This search covers 11 crystals of space group Cmcm. The target is a band gap of 5.392 eV, within 0.200 eV. PBE calculations in GPAW are run for one candidate at a time. All calculations start from structures that PBEsol had already relaxed.

The table below lists the mean atomic mass of each candidate, which is already known.

```
candidate  mean atomic mass (u)
ScRe2SiC                     91
CsCuO2                       57
Ag2Se                        98
Li4SiO4                      13
MgGeO3                       29
Cs2PbO3                      87
Pb2O3                        92
MgZr2O5                      36
Al2O3                        20
Si                           28
NbCu                         78
```

Within crystals of space group Cmcm, the mean atomic masses and band gaps from earlier results mostly move in opposite directions. A higher mean atomic mass thus points to a smaller band gap. This guides which candidate is tried next.

The first candidate is ScRe2SiC. Its band gap comes out as 0.000 eV. The result falls short of the target. So we choose Li4SiO4, whose mean atomic mass is lower at 13 u. Its result is 5.495 eV. This crystal fulfils the target of 5.392 eV. The search is complete.